Matching a required band gap within crystals of space group P-43m that contain selenium

Among 11 crystals of space group P-43m that contain selenium, a band gap of 2.04 eV, within 0.08 eV, is sought. Each candidate is calculated in turn with PBE in the unnamed code. For each candidate, the volume per atom from earlier calculations is:

\begin{tabular}{lr}
\hline
candidate & volume per atom (Å³) \\
\hline
Cd4SeS3 & 26.89 \\
Zn3BeSe4 & 21.86 \\
TiMoSe4 & 27.81 \\
Zn4Se3S & 22.65 \\
Mg3CdSe4 & 27.60 \\
ZnBe3Se4 & 18.82 \\
SnSe4 & 26.83 \\
Be4TeSe3 & 18.65 \\
Zn4SeS3 & 20.97 \\
CdHg3Se4 & 30.44 \\
Be4Se3 & 17.29 \\
\hline
\end{tabular}

The choice is guided by earlier results for crystals of space group P-43m that contain selenium: a larger volume per atom usually comes with a smaller band gap. The search starts with TiMoSe4, which gives 0.00 eV. The result lies below the target, so Be4TeSe3 is tried next, as its volume per atom is smaller (18.65 Å³). It gives 2.04 eV. This is within the tolerance, and the search stops at this crystal after two runs.